Finding the pressure at which MnFe3CoNi3 (Pmm2) reaches a given volume per atom

At which pressure does the volume per atom of MnFe3CoNi3 (Pmm2) come to 10.46 Å³, to within 0.03 Å³? We answer this question with PBEsol calculations in the unnamed plane-wave code. The search is restricted to the settings at which runs can be performed, namely 0, 3, 6 and 9 GPa.

The first run, at 3 GPa, gives 10.79 Å³. Because pressure lowers the volume per atom, a result that is too high tells us on which side of the current setting to look. The next run uses 9 GPa and yields 10.46 Å³. The result therefore meets the target within the tolerance. In total, two runs were needed.